Matching a prescribed ionisation energy within a set of films with (11-20) faces

To find which of 12 films with (11-20) faces reaches an ionisation energy of 5.054 eV within 0.060 eV, the candidates are calculated one by one with r2SCAN in VASP 6.6.1. The crystal structures had been relaxed beforehand with PBEsol. Earlier calculations give the band gap of each candidate, as listed below.

```
candidate         crystal structure                     film  band gap (eV)
B3PN2(11-20)                   P3m1                    6.9 Å          0.544
InBSbP(11-20)                  P3m1                    7.8 Å          0.982
Al2O3(11-20)                   R-3c                    9.6 Å          3.951
AlB2Sb2As(11-20)               P3m1                    7.6 Å          0.601
HfTeO(11-20)                   P3m1                    5.3 Å          1.318
CdZnS2(11-20)                     –    8 Å, S at the surface          2.673
MgZnSe2(11-20)                    –  10 Å, Se at the surface          2.890
GeSn(11-20)                wurtzite          4.3 Å, H-capped          2.686
InBAsP(11-20)                  P3m1                    3.7 Å          1.256
InAlN2(11-20)                     –   7 Å, Al at the surface          1.548
SnPbTeS(11-20)                  R3m                    8.6 Å          1.050
Al4GaSb5(11-20)                 R3m                    8.7 Å          0.878
```

The choice of the next candidate draws on earlier results for films with (11-20) faces: there, a larger band gap mostly accompanies a higher ionisation energy.

A first calculation for Al2O3(11-20) yields 7.260 eV. Since the value is too high, a crystal with a smaller band gap is chosen next. This is Al4GaSb5(11-20), with 0.878 eV, and it gives 5.017 eV. The tolerance is satisfied, which identifies this crystal as the one the search was looking for.